## Setting pressure so that Sr2HfSnO6 (C2/m) has the wanted lattice parameter b

Target: a lattice parameter b of 5.749 Å for Sr2HfSnO6 (C2/m), with a tolerance of 0.003 Å. The setting to vary is the pressure, and the calculations use PBE in VASP. We can only run the calculations at 0, 1.5, 3 and 4.5 GPa.

The first run, at 0 GPa, gives 5.807 Å. The value so far is too high. Since pressure usually shortens the lattice parameters, we move to 1.5 GPa, which gives 5.787 Å.

A linear estimate based on the last two runs gives 4.3 GPa. Next is 4.5 GPa, the closest available setting, with a result of 5.748 Å. That result is close enough to the target of 5.749 Å, and we stop after three runs.